Finding the biaxial strain in the (001) plane that gives W2MoO9 (Cmmm) a target minimum direct gap

I wanted to find the biaxial strain in the (001) plane at which the minimum direct gap of W2MoO9 (Cmmm) reaches 0.98 eV, within 0.01 eV, using PBE calculations in CP2K. Only the settings 0, +1.2, +2.4 and +3.6 % are open to me for calculations.

Starting point: +1.2 %, result 0.90 eV. The value is below the target. To find the direction, I tried +3.6 %, which gave 0.72 eV. From a straight line through the last two runs I expected the target near +0.1 %. The run at 0 %, the nearest setting, gave 0.98 eV. The result lies within the tolerance of the target, so no further runs are needed.